Locating the strain along [110] under uniaxial stress at which Ba2SnO4 (I4/mmm) reaches a target median optical transition energy

Calculations with HSE06 in VASP 6.6.1 determine at which strain along [110] under uniaxial stress the median optical transition energy of Ba2SnO4 (I4/mmm) comes to 10.594 eV within 0.008 eV. The available settings are limited to -1, 0, +1 and +2 %.

The first run, at 0 %, gives 10.543 eV.

This is too low, and a single run does not show which way to go, so we add a run at −1 %. It gives 10.591 eV.

The search therefore ends after two runs, since the result falls within the tolerance.